### Search for a target mean nearest-neighbour distance among crystals of space group R-3 that contain oxygen

From a set of 12 crystals of space group R-3 that contain oxygen, a crystal with a mean nearest-neighbour distance of 1.913 Å, within 0.020 Å, is to be found. For this, r2SCAN calculations in VASP 6.6.1 are carried out on one candidate after another.

The table below gives the known mean atomic mass of every candidate.

| candidate | mean atomic mass (u) |
|---|---|
| MgSnB2O6 | 26 |
| VCuO3 | 32 |
| In2O3 | 56 |
| LaScB2O6 | 30 |
| LiAsO3 | 26 |
| La2MgTiO6 | 45 |
| BaSbO3 | 61 |
| CsAlC2O6 | 28 |
| NaSc2FeO6 | 26 |
| AlGa3O6 | 33 |
| BaSc2FeO6 | 38 |
| BaLa2FeO6 | 57 |

The choice of the next candidate is guided by earlier results for crystals of space group R-3 that contain oxygen, in which a higher mean atomic mass is mostly accompanied by a larger mean nearest-neighbour distance.

For BaLa2FeO6, the first candidate, the result is 2.082 Å. This is above the target, so a crystal with a lower mean atomic mass is taken next. The choice is In2O3, whose mean atomic mass is 56 u, and it gives 2.124 Å. The result for In2O3 moved away from the target, contrary to the rule of thumb, which shows that the mean atomic mass is not the only factor. The search continues. As the value is too high, a candidate with a lower mean atomic mass is selected, namely La2MgTiO6, with 45 u. Its result is 2.056 Å. To bring the result down, a candidate with a lower mean atomic mass is needed. The next calculation is for BaSc2FeO6, with a mean atomic mass of 38 u, and gives 2.013 Å. The result lies above the target. Moving to a lower mean atomic mass, the next candidate is VCuO3 (32 u), which gives 1.830 Å. A straight line through the last two results puts the target at a mean atomic mass of about 35 u. Of the remaining candidates, AlGa3O6 comes closest (33 u), and it gives 1.903 Å. This crystal is therefore the one sought, and the search ends here.